## Finding the biaxial strain in the (100) plane that gives ZrSiTe (P4/nmm) a desired volume per atom

Suppose we need the volume per atom of ZrSiTe (P4/nmm) to be 20.37 Å³, within 0.02 Å³. Calculations with PBE+D3(BJ) in VASP tell us which biaxial strain in the (100) plane achieves this. Calculations are available only at the following settings: -0.5, 0, +0.5 and +1 %.

The first run, at 0 %, gives 20.51 Å³. With the result too high, we can rely on a simple physical fact: stretching a crystal usually gives it more volume. The setting that this suggests next is −0.5 %, and it gives 20.37 Å³. This is within the tolerance, so the search ends here after two runs.